We want the longitudinal speed of sound of Ni4W (I4/m) at 4.694 km/s, within 0.030 km/s. Calculations with PET-OMat-S in UPET tell us which share of Ni replaced by Pt achieves this. The answer has to come from a fixed set of settings, because runs are possible only at 25, 50, 75 and 100 %.

A first calculation at 25 % gives 4.969 km/s. Our first choice is the setting at one end of the range, and the result is too high. Only one side is left to search. We continue with 50 %, which gives 4.691 km/s. With this value inside the tolerance, the search is complete after two runs. An interpolation gives about 49.7 % as the setting for exactly 4.694 km/s.